I ask at which biaxial strain in the (010) plane the density of AlGa5As3P3 (Pm) reaches 4.09 g/cm³, within 0.01 g/cm³, and answer this with PBE calculations in VASP. The settings available to me were 0, +1.2, +2.4 and +3.6 %, and I have no results in between.

I begin at +1.2 %, where I find 4.24 g/cm³. At this point my result was too high. It is known that stretching a crystal usually lowers its density, so the next setting I chose was +2.4 %, and it yielded 4.16 g/cm³. From a linear estimate based on the last two runs, I expect the target near +3.5 %. I run the closest available setting, +3.6 %, and obtain 4.09 g/cm³. This matches the target of 4.09 g/cm³ within the tolerance, so I stopped the search after three runs.